Among 14 crystals that contain tantalum, the aim is one with a minimum direct gap of 3.55 eV, within 0.06 eV. Candidates are calculated one after another with PBEsol in SIESTA. Structure relaxation was done earlier, with HSE06.

The mean atomic mass of each candidate is already known and is listed below.

| candidate | structure | mean atomic mass (u) |
|---|---|---|
| Ta2O5 | C2/m | 63.13 |
| Li3TaO4 | I-43m | 33.22 |
| Ba2TaAsO6 | Fm-3m | 62.65 |
| Ba2LaTaO6 | R-3 | 69.05 |
| ScTaPb2O6 | Fm-3m | 73.63 |
| Ba2ScTaO6 | Fm-3m | 59.66 |
| TaCd2N3 | C2/m | 74.63 |
| ScTaPb2O6 | I4/m | 73.63 |
| Ba2TaAlO6 | Fm-3m | 57.86 |
| ScTaPb2O6 | P2_1/c | 73.63 |
| LaTaO4 | Cmc2_1 | 63.98 |
| Ba2LaTaO6 | C2/m | 69.05 |
| Ba2TaBiO6 | R-3 | 76.06 |
| LiTaO3 | R3c | 47.18 |

The choice of candidates rests on earlier results for crystals that contain tantalum: those with a higher mean atomic mass mostly have a smaller minimum direct gap. The search begins with Ta2O5, whose minimum direct gap is 3.28 eV. Too low. I moved to a lower mean atomic mass with Ba2ScTaO6 (59.66 u), which gives 3.00 eV. Contrary to expectation from mean atomic mass, the result for Ba2ScTaO6 lies further from the target. The search continues with another candidate. Since the value is too low, the next choice is LiTaO3, whose mean atomic mass is lower at 47.18 u. The result is 3.72 eV. Since the value is too high, the next choice is Ba2TaAlO6, whose mean atomic mass is higher at 57.86 u. The result is 3.56 eV. That meets the target of 3.55 eV, and the search stops after four runs.